A target minimum direct gap among crystals that contain cadmium

Here the search runs over 12 crystals that contain cadmium. The aim is a minimum direct gap of 0.945 eV, within 0.030 eV, and each candidate is calculated separately with PBEsol in VASP.

The table below gives the mean atomic mass of each candidate, which is known beforehand.

```
candidate   structure  mean atomic mass (u)
Cd2Pb3SeS4        R3m                   105
ScIn3Cd2O8       R-3m                    53
MgZn3CdSe5       Imm2                    73
BeCd2HgSe4       Pmm2                    94
CaCdO2         P4/mmm                    46
K4CdP2           R-3m                    47
Cd4HgTe5          R3m                   129
Mg2ZnCdSe4       R-3m                    68
Cd7Se2S5        I-4m2                    79
ZnCd4SeS4          Cm                    72
ZrCdAu6Se6         R3                   133
Mg2Zn2CdO5        R3m                    37
```

In earlier results for crystals that contain cadmium, the crystals whose mean atomic mass is higher mostly have a minimum direct gap that is smaller. This trend guides the choice.

Starting with Cd2Pb3SeS4, we find a minimum direct gap of 0.547 eV. The value falls short, so we pick ZnCd4SeS4, whose mean atomic mass is lower at 72 u. It yields 0.937 eV. Its result lies within the tolerance of the target, so this is the crystal sought, found after two runs.